The aim here is to find the strain along [1-100] under uniaxial stress at which the minimum optical phonon frequency of WN2 (P-6m2) reaches 549 cm⁻¹, to within 1 cm⁻¹. This was done with calculations using PBE in VASP. Only a fixed set of settings was available for the calculations, namely -1, 0, +1 and +2 %, so the answer has to be one of these.

I started at 0 %, which gives 555 cm⁻¹. The value is above the target, but with only one result the direction is unclear, so I tried +2 % next, which gives 543 cm⁻¹. The last two runs, joined by a straight line, point to about +1.0 %. At +1 %, the closest setting to that, the value is 549 cm⁻¹. This lies close enough to the target of 549 cm⁻¹, and the search was therefore stopped after three runs.

The runs are set out below in the order they were done.

```json
[
  {"strain (%)": 0, "min. optical phonon at Γ (cm⁻¹)": 555},
  {"strain (%)": 2, "min. optical phonon at Γ (cm⁻¹)": 543},
  {"strain (%)": 1, "min. optical phonon at Γ (cm⁻¹)": 549}
]
```